Runs in SIESTA 5.4.2 with WC are used to find the biaxial strain in the (001) plane at which the volume per atom of HfNb2Pb3O9 (Cmmm) comes to 12.984 Å³, to within 0.030 Å³. Runs are possible only at -3, -2, -1 and 0 %.

The search begins at 0 %, which gives 13.511 Å³. So far the result is too high. It is known that stretching a crystal usually gives it more volume. The search therefore moves to -2 %, which gives 13.146 Å³.

Drawing a straight line through the last two results puts the target near -2.9 %. At -3 %, the nearest available, the value is 12.971 Å³. This lies close enough to the target of 12.984 Å³, and the search stops after three runs.